**A target band gap among crystals that contain nitrogen**

I look for a band gap of 4.09 eV, within 0.08 eV, among 10 crystals that contain nitrogen. The calculations are done with PBE in VASP 6.6.1, one crystal at a time. For the structures I relied on a prior relaxation with PBEsol, a separate method from the one behind these numbers.

The table below lists the mean atomic mass of each candidate, which is already known.

```
candidate	mean atomic mass (u)
Ga3As2N (Imm2)	62.17
Li4HN (I4_1/a)	7.13
YNbSN2 (P-6m2)	48.38
GaN (zinc blende)	41.87
Si3N4 (I-43d)	20.04
ZrHfN2 (P-6m2)	74.43
Sc5InN6 (C2/m)	35.30
Ti4CrMoN6 (C2/m)	35.29
NbMoN2 (P3m1)	54.22
Ti8C3N (C222)	36.08
```

For crystals that contain nitrogen, I know from earlier results that the band gap mostly falls as the mean atomic mass rises. Where I need a smaller band gap, I pick a candidate whose mean atomic mass is higher.

For ZrHfN2, the first candidate, I find 0.00 eV. Too low, then. I move to Si3N4, whose mean atomic mass is lower at 20.04 u, and get 4.11 eV. That is within the tolerance, so this is the crystal I was looking for.